We want the minimum direct gap of Ge4TeSe2S (Pm) to come to 0.72 eV, give or take 0.01 eV, and we look for the biaxial strain in the (001) plane that does this. Each run is a PBEsol calculation in GPAW. Before these calculations, the structures had been relaxed with rVV10, which is not the method used for the values here. Our choice is restricted to 0, +0.75, +1.5 and +2.25 %, because these are the only settings at which a run can be done.

The starting run at 0 % comes out at 0.69 eV.
With the first run at one end of the range giving too low a value, the search can only continue toward the other end. The next step is +1.5 %, which yields 0.76 eV.
A straight line through the last two runs reaches the target at about +0.64 %. The nearest setting available is +0.75 %, and it gives 0.72 eV.
With this, we are within the tolerance of the target, and no further runs are needed.